The aim was to find which of 10 crystals that contain titanium has a mean nearest-neighbour distance of 2.469 Å, within 0.020 Å. Candidates were calculated one after another using SevenNet-0 in SevenNet. The table below gives the known mean atomic mass for each candidate.

\begin{tabular}{lr}
\hline
candidate & mean atomic mass (u) \\
\hline
TiFe3O6 (R3) & 31.14 \\
Zr2TiPb3O9 (Amm2) & 66.39 \\
TiS (rock salt) & 39.96 \\
TiCd2GeO6 (R3) & 44.13 \\
TiMoN (I4\_1md) & 52.61 \\
TiIn (Pmma) & 81.34 \\
TiVO4 (I4\_1md) & 27.13 \\
Sr2Ti2Bi2OF2 (I4/mmm) & 82.55 \\
ZrTiC2 (P4/mmm) & 40.78 \\
Ti3WSi8 (Amm2) & 46.01 \\
\hline
\end{tabular}

The search is guided by a trend seen in earlier results for crystals that contain titanium. In these, a higher mean atomic mass is mostly accompanied by a larger mean nearest-neighbour distance. TiVO4 was calculated first and gave a mean nearest-neighbour distance of 1.944 Å. The value was too low. The next candidate, TiMoN, has a higher mean atomic mass of 52.61 u, and it gave 2.077 Å. Since the value was below the target, we chose a crystal with a higher mean atomic mass. The choice was Sr2Ti2Bi2OF2, at 82.55 u, which gave 2.465 Å. It is therefore the crystal that was looked for. The search required three runs.